The question addressed is at which strain along [0001] under uniaxial stress the band gap of InAlN2 (P3m1) reaches 0.782 eV, within 0.020 eV. This is answered by PBEsol calculations in Quantum ESPRESSO. Only the settings -3, -1.5, 0, +1.5 and +3 % are available for the runs.

A first run was made at 0 %, giving 0.615 eV. As the value is too low and the direction could not yet be judged, a second run was carried out at −3 %. A value of 0.795 eV was obtained. With 0.795 eV at −3 %, the target is reached within the tolerance after two runs.